**Finding the biaxial strain in the (0001) plane at which HfSe2 (CdI2 type) reaches the wanted volume per atom**

I search for the biaxial strain in the (0001) plane that gives HfSe2 (CdI2 type) a volume per atom of 22.96 Å³, within 0.10 Å³. The runs use MACE-MPA-0+D3(BJ) in MACE 0.3.16. Keep in mind that the setup allows -4.5, -3, -1.5 and 0 % and nothing else.

I start at -3 % and get 22.75 Å³.

The value so far is too low. Since stretching a crystal usually gives it more volume, I move to 0 %, which gives 23.91 Å³.

The target lies between the results at -3 % and 0 %, so I try -1.5 %, which lies between them. It gives 23.32 Å³.

Although 22.96 Å³ falls between the results for the neighbouring settings -3 % and -1.5 %, neither of them comes within the tolerance, so the search ends without a match. Of the two, -3 % comes closest with 22.75 Å³, and interpolating linearly between them puts the target near -2.4 %.